**Screening crystals of space group Cm for a target bulk modulus**

Among 10 crystals of space group Cm, which one has a bulk modulus equal to 64.81 GPa, to within 2.00 GPa? We answer this by calculating the bulk modulus of candidates in turn, using SevenNet-l3i5+D3(BJ) in SevenNet. We begin with the formation energy of each candidate, known from previous calculations and set out below.

| candidate | formation energy (eV/atom) |
|---|---|
| SiGe2P3 | −0.05 |
| Mg4ZnCdTe6 | −0.66 |
| In6Te2Se3S | −0.43 |
| Ga7InSe8 | −0.54 |
| AlGa2InO6 | −2.01 |
| HfTi2Pb3O9 | −2.45 |
| Bi2Sb2Te3Se3 | −0.26 |
| AlGa2InSb4 | −0.07 |
| Bi2Sb2Te5Se | −0.21 |
| Cd7HgSe2S6 | −0.59 |

We are guided by earlier results for crystals of space group Cm: within this group, a higher formation energy mostly goes with a lower bulk modulus. The first candidate is Bi2Sb2Te5Se, whose bulk modulus comes out at 36.61 GPa. To bring the value up, we move to Mg4ZnCdTe6, whose formation energy of −0.66 eV/atom is lower. Its result is 40.20 GPa. That is too low, so we turn to a crystal with a lower formation energy: AlGa2InO6, whose formation energy is −2.01 eV/atom. It gives 65.44 GPa. With this result we have found the crystal sought, and the search ends.